We search for the biaxial strain in the (001) plane that brings the minimum direct gap of W2MoO9 (Cmmm) to 0.94 eV ± 0.01 eV, using PBE in VASP. Runs are restricted to -1, -0.5, 0, +0.5 and +1 %, with no intermediate settings possible.

At -1 %, the first calculation yields 1.07 eV. Too high a value from the first run, made at the outermost setting, leaves one side to search. Running -0.5 % next yields 1.04 eV.

The last two runs, joined by a straight line, point to about +1.17 %. At +1 %, the nearest setting available, the result is 0.94 eV. With the result this close to 0.94 eV, within the tolerance, no further runs are needed. The search took three runs.